Among 11 crystals of space group Cmmm that contain rhodium, one with a mean nearest-neighbour distance of 2.4991 Å, within 0.0040 Å, is sought. Calculations use PET-OMat-S in UPET, one candidate per run. For guidance, the already known mean atomic mass of the candidates is tabulated below.

```
candidate    mean atomic mass (u)
Al3Rh5                       74.4
Al6Co2Cu3Rh                  47.8
YRh2ReSi2                    89.5
Al3RhRu2                     64.3
Al6NiRh2Ru3                  60.8
Al8CoCuRh2                   45.3
Al4NiRhRu2                   59.0
CuRh                         83.2
Al4CoRhRu2                   59.0
Co2PtRh                     104.0
PtRhO4                       60.3
```

Earlier results for crystals of space group Cmmm that contain rhodium show that a higher mean atomic mass mostly goes with a larger mean nearest-neighbour distance. This guides the choice among crystals of space group Cmmm that contain rhodium. Candidate 1: Al4NiRhRu2. Result: 2.5526 Å. The result is above the target, so the next candidate has a lower mean atomic mass: Al6Co2Cu3Rh, at 47.8 u. It gives 2.5285 Å. To bring the value down, a crystal with a lower mean atomic mass is taken: Al8CoCuRh2, at 45.3 u. Its result is 2.4987 Å. This is the crystal sought, and the search ends.